Here is the search for a volume per atom of 26.551 Å³, within 0.600 Å³, among 9 crystals of space group P6/mmm. The volume per atom was calculated for one candidate at a time, with r2SCAN in GPAW 26.7.0. For guidance, the table below gives the known mean atomic mass of each candidate.

| candidate | mean atomic mass (u) |
|---|---|
| HfP2 | 80 |
| YB2 | 37 |
| NaAu5 | 168 |
| InBi2 | 178 |
| ZrC2 | 38 |
| YNb6Sn6 | 105 |
| LuB2 | 66 |
| LuRu3B2 | 83 |
| Hf4Al3 | 114 |

I chose candidates with one trend in mind: in earlier results for crystals of space group P6/mmm, those with a higher mean atomic mass tend to have a larger volume per atom.

The search began with ZrC2, giving 9.794 Å³.

That is too low, so the next candidate had a higher mean atomic mass: InBi2, at 178 u. It gave 31.184 Å³.

With the result too high, I turned to NaAu5, which has a lower mean atomic mass (168 u), and obtained 20.866 Å³.

No luck, I'm sorry to say. The search is done, and whilst the results and the guiding rule suggest a mean atomic mass somewhere from 168 u to 178 u, there isn't an untried candidate within those bounds. Of everything tested, InBi2 came nearest, at 31.184 Å³.